Which of 11 crystals that contain indium has a minimum direct gap of 0.434 eV within 0.090 eV? To answer this, candidates were calculated one after another using SCAN as implemented in VASP 6.6.1. The structures employed here were taken from earlier relaxations performed with PBEsol. The following table gives the known mean atomic mass for every candidate.

| candidate | structure | mean atomic mass (u) |
|---|---|---|
| GaIn3N4 | Cm | 58.8 |
| AlIn2Sb2P | I-4m2 | 88.5 |
| LaIn2SbO6 | P-3m1 | 58.6 |
| GaIn2P3 | Imm2 | 65.4 |
| Ga5InN6 | P3m1 | 45.6 |
| AlInSbAs | Pmm2 | 84.6 |
| YInN2 | R-3m | 57.9 |
| YSc3AlInN6 | Pmm2 | 37.5 |
| Al2GaInO6 | Cm | 33.5 |
| In2BN3 | P3m1 | 47.1 |
| ScAlInN3 | Cm | 38.1 |

Previous results for crystals that contain indium show a general tendency for the minimum direct gap to be smaller when the mean atomic mass is higher, and candidates were chosen with this in mind. We began with YSc3AlInN6, obtaining a minimum direct gap of 1.219 eV. This is too high, so a crystal with a higher mean atomic mass was chosen next: In2BN3, with a mean atomic mass of 47.1 u. It gives 0.579 eV. The value lies above the target. The next candidate, YInN2, has a higher mean atomic mass of 57.9 u and yields 2.396 eV. The calculation for YInN2 runs counter to the rule of thumb, indicating that factors other than the mean atomic mass also play a role. As the result exceeds the target, we turned to AlIn2Sb2P, whose mean atomic mass is higher (88.5 u). The calculated value is 0.472 eV. The search thus ends with this crystal, whose value agrees with the target of 0.434 eV within the tolerance.